The question is at which biaxial strain in the (001) plane the volume per atom of Rb2SnI6 (Fm-3m) reaches 46.32 Å³, within 0.09 Å³. Calculations with PBE in VASP answer it. Calculations are available only at -2.4, -1.2, 0, +1.2 and +2.4 %, so the answer must be chosen from these settings.

The first run, at 0 %, gives 46.56 Å³.

Because stretching a crystal usually gives it more volume, a value that is too high calls for a move to −1.2 %. That setting gives 46.09 Å³. With 46.32 Å³ lying between the results for the adjacent settings −1.2 % and 0 %, and neither result within the tolerance, no setting qualifies. The result for −1.2 %, 46.09 Å³, is the closest. Linear interpolation suggests about −0.6 % as the setting that would reach the target.